This study addressed the thickness of a film with (110) faces required for an ionisation energy of 5.23 eV in GaAlAs2 (I-42d), within 0.01 eV. The ionisation energy was calculated with LDA using SIESTA 5.4.2. All calculations used structures previously relaxed with HSE06. Only the settings 6, 10, 14 and 18 Å were available for the calculations.

We started at 6 Å and obtained 5.33 eV.

An extreme setting was used first, and its result was too high. This left settings on one side only. Of these, 14 Å was calculated next, with a result of 5.20 eV.

Because the target lay between the results at 6 Å and 14 Å, the search continued at 10 Å, which gave 5.23 eV.

At 10 Å, the 5.23 eV obtained met the target. The search required three runs.